The task is to find the biaxial strain in the (110) plane at which Sn (diamond) has a density of 5.666 g/cm³, within 0.007 g/cm³. The calculations are carried out with PBEsol in the unnamed plane-wave code. The runs are restricted to -1, -0.5, 0, +0.5 and +1 %, and no other settings can be used.

The first run, at +0.5 %, gives 5.602 g/cm³. The value so far is too low. Since stretching a crystal usually lowers its density, the next setting should be 0 %, which gives 5.636 g/cm³.

From a straight line through the two most recent points, the target lies near −0.44 %. At −0.5 %, the nearest available setting, the result is 5.670 g/cm³. That is within the tolerance, so the search finishes after three runs.